## Target strain normal to the plane of GaInP2 (P3m1) by varying the biaxial strain in the (0001) plane

Question: which biaxial strain in the (0001) plane gives GaInP2 (P3m1) a strain normal to the plane of -1.299 %, to within 0.100 %? Runs with VASP 6.6.1 at the PBEsol level settle it. The calculations are limited to -3, -1.5, +1.5 and +3 %.

A first calculation at -3 % yields 1.468 %. +1.5 % is run next, because the value is too high and a crystal that is stretched in a plane usually gets thinner across it. It gives -0.679 %. A straight line through the last two runs reaches the target near +2.8 %. The nearest available setting, +3 %, gives -1.321 %. That matches -1.299 % within tolerance, so the search stops here, after three runs.

The table lists every run above in order.

```
strain (%)  normal strain (%)
-3                      1.468
1.5                    -0.679
3                      -1.321
```